Of 13 iron-doped crystals, which reaches a change in volume per atom of 0.7 %, within 0.1 %? Calculations with SevenNet-0 in SevenNet 0.13.0 answer this, one candidate at a time. The table gives the distance to the site's neighbours of every candidate from earlier calculations.

```
candidate   crystal structure                      defect  mean distance to neighbours (Å)
NbAl10Mo                 P312  Fe-doped, cell of 36 atoms                           2.7625
HfTiPb2O6                Pmm2  Fe-doped, cell of 40 atoms                           2.0123
CsRbSnI6                F-43m  Fe-doped, cell of 36 atoms                           2.6688
HfCoNiSi2               I-4m2  Fe-doped, cell of 25 atoms                           2.2438
TiNbRu2               Heusler  Fe-doped, cell of 32 atoms                           2.6212
Mg3Zn2CdO6               P3m1  Fe-doped, cell of 36 atoms                           2.0544
MnN2O6                   Pa-3  Fe-doped, cell of 36 atoms                           2.1792
Zr2HfTiO8                 I-4  Fe-doped, cell of 48 atoms                           1.9108
GaAs                 wurtzite  Fe-doped, cell of 36 atoms                           2.2952
VB2                    P6/mmm  Fe-doped, cell of 24 atoms                           2.2293
W3MoSi8                  Cmmm  Fe-doped, cell of 36 atoms                           2.5403
Co3O4                   Fd-3m  Fe-doped, cell of 28 atoms                           1.9083
GaInN2                     Cm  Fe-doped, cell of 36 atoms                           1.9909
```

Earlier results for iron-doped crystals show that a larger distance to the site's neighbours mostly goes with a smaller change in volume per atom. This guides the choice of candidates. Fe-doped NbAl10Mo is calculated first and gives −1.4 %. The value falls short of the target, so the next candidate has a smaller distance to the site's neighbours. Fe-doped VB2, at 2.2293 Å, gives −1.6 %. Contrary to the rule of thumb, the result for Fe-doped VB2 moved away from the target, which shows that distance to the site's neighbours is not all that counts. With the result too low, I selected Fe-doped Co3O4, which has a smaller distance to the site's neighbours of 1.9083 Å. It yielded 0.7 %. That is close enough to the target, and this crystal is the one looked for.